Among 9 crystals of space group P-3m1 that contain selenium, a crystal with a volume per atom of 31.35 Å³ is sought, with a tolerance of 0.60 Å³. Each candidate is calculated in turn, using PBE+D3(BJ) in VASP.

Each candidate's mean atomic mass is already available. The values are given below.

```
candidate  mean atomic mass (u)
InSe                       96.9
Zr4HSe8                    76.7
LiSe2                      55.0
SnAs2Se2                   85.3
Se                         79.0
TiHSe2                     51.7
InSe8                      83.0
SnSe2                      92.2
ZrHSe2                     62.5
```

Among crystals of space group P-3m1 that contain selenium, a higher mean atomic mass mostly goes with a larger volume per atom, as earlier results show. The search uses this to choose the next candidate. The first calculation is for InSe8. It yields a volume per atom of 29.22 Å³. Being below the target, this calls for a candidate with a higher mean atomic mass. SnAs2Se2, at 85.3 u, gives 28.49 Å³. The rule of thumb fails for SnAs2Se2, whose result moved away from the target. The mean atomic mass does not determine everything. Since the result is too low, SnSe2 is chosen next for its higher mean atomic mass of 92.2 u. It yields 25.58 Å³. Contrary to expectation, SnSe2 lies further from the target. This shows that the mean atomic mass alone does not decide the outcome. A result that is too low calls for a higher mean atomic mass. The candidate InSe has 96.9 u. It yields 31.26 Å³. The result meets the target of 31.35 Å³ within the tolerance. This crystal is the one sought, and the search ends after four runs.